### Density across crystals of four elements: a targeted search

Among 13 crystals of four elements, one is sought whose density lies within 0.30 g/cm³ of 4.97 g/cm³. Each candidate is calculated in turn with PBE in VASP.

The candidates with their known mean atomic mass are as follows.

| candidate | structure | mean atomic mass (u) |
|---|---|---|
| HfTiTaAl9 | Fmm2 | 54.2 |
| La2Te2BrCl | P2_1/c | 108.1 |
| Mg2Hg3Te4S | Cm | 119.3 |
| Al2GaInO6 | P-6m2 | 33.5 |
| Y9ScIn2N12 | C2/m | 51.8 |
| Ni2Ir2SiGe | P-6m2 | 100.4 |
| Zr2TiTaSi4 | Pm | 65.5 |
| Al3Ga2BN6 | P31m | 26.3 |
| SrAl4PbTe8 | P422 | 101.7 |
| Mg9Zn2CdO12 | C2/m | 27.2 |
| Li2PbPN | P4/mmm | 53.2 |
| Al5GaSb2As4 | Pmm2 | 62.3 |
| ZrHfTi2W8 | P3m1 | 153.0 |

Earlier results for crystals of four elements show that those with a higher mean atomic mass mostly have a higher density. This guides the choice of candidates.

The search starts with Ni2Ir2SiGe, which gives 13.02 g/cm³.

Too high. Moving to a lower mean atomic mass, the search takes Al3Ga2BN6, whose mean atomic mass is 26.3 u, and obtains 4.33 g/cm³.

Joining the two latest results by a straight line places the target near a mean atomic mass of 31.8 u. Al2GaInO6, with 33.5 u, is the nearest remaining candidate and yields 4.94 g/cm³.

This is the crystal that was sought, and the search ends.